## Tuning the in-plane stress of WMo4As3P2 (Cm) by biaxial strain in the (010) plane

For WMo4As3P2 (Cm), the biaxial strain in the (010) plane is sought at which the in-plane stress equals 3.60 GPa within a tolerance of 0.30 GPa. The in-plane stress is calculated with SevenNet-0 using SevenNet. Calculations are available only at -2, -1, +1 and +2 %.

The first run, at -2 %, gives -2.91 GPa.

The value obtained so far is too low. Since more stretching needs more tensile stress, the next setting is +1 %, which gives 1.64 GPa.

On a linear estimate from the last two points, the target would be met at about +2.3 %. A run at +2 %, the nearest setting available, gives 3.40 GPa.

This satisfies the tolerance. The search therefore ends, having required three runs in total.